We want the biaxial strain in the (001) plane at which Nb2CN (P4/mmm) has a density of 8.129 g/cm³, give or take 0.010 g/cm³. I used r2SCAN in VASP to find it. The runs are limited to -1, -0.5, 0, +0.5 and +1 %.

The first run, at 0 %, gives 8.007 g/cm³.

The current value is too low. The relevant fact here is that stretching a crystal usually lowers its density. Following it, the next setting is -0.5 %. That run gives 8.067 g/cm³.

From the last two runs, a linear estimate gives about -1.02 %. The closest available choice is -1 %. The result there is 8.128 g/cm³.

That is close enough to the target of 8.129 g/cm³, and I stopped there.